This search finds the biaxial strain in the (010) plane that brings the in-plane stress of IrRu3 (Pmm2) to −8.9 GPa, with a tolerance of 0.9 GPa. All runs were done with PET-MAD-S 1.6 in UPET 0.3.1. Keep in mind that the calculations are available at -1.5, -0.75, +0.75 and +1.5 % and at no other settings.

A first calculation at +0.75 % returns 4.0 GPa. The current value is too high, and more stretching needs more tensile stress. This points to −0.75 % as the next setting. The run gives −4.3 GPa. Fitting a straight line to the last two runs gives about −1.58 %. The nearest available setting, −1.5 %, yields −9.3 GPa. This is acceptably close to the target of −8.9 GPa, so the search is complete.